The question here is at which strain along [010] under uniaxial stress the volume per atom of Ba4Ti3O10 (Cmce) reaches 13.74 Å³, within 0.02 Å³. We answer it with PBEsol calculations in VASP. Keep in mind that runs are possible only at -2.4, -1.2, 0, +1.2 and +2.4 %, and at no other setting.

First we try 0 %. The result is 13.57 Å³.

The result is too low. It helps to recall that stretching a crystal usually gives it more volume. Following that, we try +1.2 %, which gives 13.67 Å³.

If we draw a straight line through the last two points, it hits the target near +2.0 %. So we run at +2.4 %, the closest available setting, and get 13.78 Å³.

We end up with +1.2 % and +2.4 %, two neighbouring settings whose results bracket 13.74 Å³ without either falling within the tolerance. The closer one is +2.4 %, at 13.78 Å³. A straight line between them crosses the target at about +2.0 %.